At which biaxial strain in the (001) plane does the volume per atom of CdTe (zinc blende) reach 34.9 Å³, within 0.1 Å³? Calculations with Stillinger-Weber in LAMMPS 22 Jul 2025 are used to find out. Results can be obtained at 0, +1.2, +2.4 and +3.6 %, but not at intermediate settings.

The first run, at 0 %, gives 34.4 Å³. The current result is too low, and stretching a crystal usually gives it more volume. This points to +2.4 % as the next setting. The run there gives 35.3 Å³. A linear estimate from the last two results puts the target near +1.3 %. The closest setting available, +1.2 %, gives 34.9 Å³. This is within the tolerance, and the search ends.